Finding the pressure that gives ScAl2BiO6 (I-42m) a chosen density

We want the pressure that brings the density of ScAl2BiO6 (I-42m) to 6.508 g/cm³, to within 0.010 g/cm³. Calculations with MACE-MPA-0 in MACE 0.3.16 are used to find it. Runs are limited to 0, 2, 4 and 8 GPa, and no other setting can be chosen.

The search begins with a run at 4 GPa, which gives 6.598 g/cm³. The current value is too high. Since pressure raises the density, the next setting has to lie on the side that corrects this, which is 0 GPa. It gives 6.464 g/cm³. The linear estimate from the last two runs is about 1.3 GPa, so the next run is at 2 GPa, the nearest available setting. It gives 6.532 g/cm³. Since 0 GPa and 2 GPa are neighbours and their results enclose 6.508 g/cm³ without either being within the tolerance, no available setting satisfies the criterion. The closest result, 6.532 g/cm³, comes from 2 GPa. A straight line drawn between the two results meets the target at about 1.3 GPa.